Here the aim was a formation energy of -0.89 eV/atom, within 0.10 eV/atom, among 12 crystals that contain barium. Each candidate was calculated in turn at the PBEsol level in Quantum ESPRESSO 7.5.

Values of the volume per atom from earlier calculations are available for all candidates and are collected in the table below.

| candidate | structure | volume per atom (Å³) |
|---|---|---|
| BaMgTi2O6 | R3m | 12.282 |
| BaAu2 | P6/mmm | 27.200 |
| BaHf3O6 | P4/mmm | 13.505 |
| Ba3Al2Si2 | Immm | 30.307 |
| Ba2LaPO6 | Fm-3m | 13.725 |
| Ba3AgN | P6_3/mmc | 32.835 |
| BaSrNbAlO6 | F-43m | 12.168 |
| BaZnF4 | Cmc2_1 | 14.810 |
| BaLi4P2 | I4_1/amd | 24.483 |
| Ba2NiMoSe6 | Fm-3m | 23.775 |
| BaPbS2O6 | P2_1/m | 15.370 |
| BaHf2O5 | C2/m | 14.770 |

Guided by earlier results for crystals that contain barium, candidates were chosen on the basis that a larger volume per atom mostly goes with a higher formation energy among them. With BaZnF4 as the first candidate, the formation energy is -3.11 eV/atom. Next, BaAu2 was chosen for its larger volume per atom of 27.200 Å³, since the previous value was too low. It yields -0.66 eV/atom. From the last two results, a straight line meets the target at a volume per atom of roughly 26.037 Å³. Among those left, BaLi4P2 is nearest with 24.483 Å³, and its result is -0.68 eV/atom. Next, Ba2NiMoSe6 was chosen for its smaller volume per atom of 23.775 Å³, since the previous value was too high. It yields -0.83 eV/atom. Since its value matches the target of -0.89 eV/atom within the tolerance, this crystal is the one that was looked for.